Using GPAW 26.7.0 with r2SCAN, several runs were made to find the biaxial strain in its plane at which VReS4 (single layer) has a mean nearest-neighbour distance of 2.3577 Å, allowing a difference of 0.0020 Å. It should be kept in mind that runs are possible only at -2, -1, 0, +1 and +2 %.

The search starts at 0 %, where the result is 2.3487 Å. Because stretching a crystal usually moves its atoms apart, and the value at this point is too low, it makes sense to move to +2 %. This run gave 2.3658 Å. From the last two runs, a straight line would reach the target near +1.1 %. Since the nearest available setting is +1 %, the next run uses it and gives 2.3570 Å. Since this lies within the tolerance, no further runs are needed.